The aim is to find the biaxial strain in the (0001) plane at which the band gap of AlBN2 (P3m1) reaches 3.868 eV within 0.030 eV. Each run uses WC in Quantum ESPRESSO. Only the settings -3.6, -2.4, -1.2 and 0 % are available for calculation.

The search starts at 0 %, which gives 4.035 eV. At the starting setting, which lies at one end of the range, the value came out too high. All remaining candidates lie on one side of this setting. Of these, -2.4 % was run next. Its result is 3.640 eV. Drawing a straight line through the last two runs gives about -1.0 %. At -1.2 %, the nearest available setting, the result is 3.848 eV. The target is met within the tolerance. The search ends with this run.